For SrF2 (fluorite), the volume per atom depends on the pressure. We look for the setting that gives 13.33 Å³, within 0.10 Å³, using PBEsol in GPAW 26.7.0. Only a fixed set of settings can be run: 0, 5, 10, 15 and 20 GPa.

At 0 GPa, the starting point, the value comes out as 15.96 Å³.

Here the result is too high. Since pressure lowers the volume per atom, we can tell where to look rather than guess. The next run uses 10 GPa, and it yields 14.35 Å³.

Drawing a straight line through the last two results, we expect the target near 16.3 GPa. We run at 15 GPa, the closest setting available, and obtain 13.80 Å³.

Following the straight line through the last two runs leads to about 19.3 GPa. So the next run is at 20 GPa, which yields 13.35 Å³.

We are now within the tolerance, and the search is complete.